Which of 9 crystals that contain cobalt reaches a formation energy of -2.126 eV/atom, within 0.100 eV/atom? To answer this, I computed the formation energy of one candidate at a time with PBE+U in VASP 6.6.1. The following table lists the mean atomic mass, already known for every candidate.

```
candidate              mean atomic mass (u)
CsRb2Co2F9 (P6_3/mmc)                 42.34
Tl2CoP2O7 (P-42_1m)                   53.47
Fe3CoP4O16 (Pm)                       25.26
GdCo12Cu (Fm-3c)                      66.29
Eu3ZnCo3 (Cmcm)                       99.72
Cs2RbCo3F9 (P6_3/mmc)                 46.60
MnCoP2O7 (C2)                         26.16
Gd4AlCo (F-43m)                      119.15
Zr2CoAgF11 (P-1)                      37.22
```

Among crystals that contain cobalt, a higher mean atomic mass has in earlier calculations mostly gone together with a higher formation energy, and I relied on this to choose the next candidate. My first calculation was for Zr2CoAgF11, giving -3.383 eV/atom. The value falls short of the target. I therefore chose a candidate with a higher mean atomic mass, namely GdCo12Cu (66.29 u), and obtained -0.006 eV/atom. Drawing a straight line through the two most recent points, I expect the target at a mean atomic mass of roughly 48.04 u. I therefore calculated Cs2RbCo3F9, whose mean atomic mass of 46.60 u is the closest left, and obtained -2.630 eV/atom. A straight line through the last two results puts the target at a mean atomic mass of about 50.38 u. Of the remaining candidates, Tl2CoP2O7 comes closest, at 53.47 u, and it gave -2.166 eV/atom. This agrees with -2.126 eV/atom within the tolerance, so no further candidates needed to be examined.